Target: a formation energy of -0.6744 eV/atom within 0.0900 eV/atom, among 12 crystals that contain aluminium. Each candidate is calculated in turn with PBE in GPAW 26.7.0. Values of volume per atom for the candidates, taken from earlier calculations:

```
candidate      structure  volume per atom (Å³)
Al2In6Sb2As5P       Imm2                  29.1
TaAl             WC type                  17.3
AlCoRu              I4mm                  12.8
AlBP2               P3m1                  16.2
Al3InN4             P3m1                  11.9
AlGa4Sb3As2         Imm2                  27.4
La2MnAlO6         P4/mmm                  11.6
TiAlIr              P3m1                  15.4
AlInSbP              R3m                  27.9
LiAl2Pd          Heusler                  14.3
Al3AsP2             Pmm2                  21.8
AlGaFe2F10          C2/m                  12.9
```

Earlier results for crystals that contain aluminium show that a larger volume per atom mostly goes with a higher formation energy. This guides the choice among the candidates.

Starting with AlInSbP gives -0.1688 eV/atom. Too high. Next is AlGa4Sb3As2, whose volume per atom is smaller at 27.4 Å³, giving -0.2365 eV/atom. Since the value is too high, the search moves to a smaller volume per atom: Al3AsP2 (21.8 Å³), giving -0.5799 eV/atom. This is too high, so a crystal with a smaller volume per atom comes next: TaAl, with 17.3 Å³. It gives -0.1915 eV/atom. The result for TaAl moved away from the target, against the rule of thumb, so volume per atom is not all that counts. The search goes on. Since the value is too high, the search moves to a smaller volume per atom: LiAl2Pd (14.3 Å³), giving -0.6241 eV/atom. This crystal meets the target -0.6744 eV/atom within the tolerance and ends the search after five runs.